### Matching a target density in GaInN2 (Cm) through the strain along [100] under uniaxial stress

The question is at which strain along [100] under uniaxial stress the density of GaInN2 (Cm) reaches 6.43 g/cm³, within 0.01 g/cm³. I answered it with calculations using PET-OMat-S in UPET. Runs were only possible at -1.5, 0, +1.5 and +3 %, so the answer is limited to those points.

First try: 0 %, which gives 6.38 g/cm³.

So far the result is too low, and stretching a crystal usually lowers its density. That points to -1.5 %, and running it gave 6.43 g/cm³.

Close enough: the result is within tolerance, and two runs were needed in total.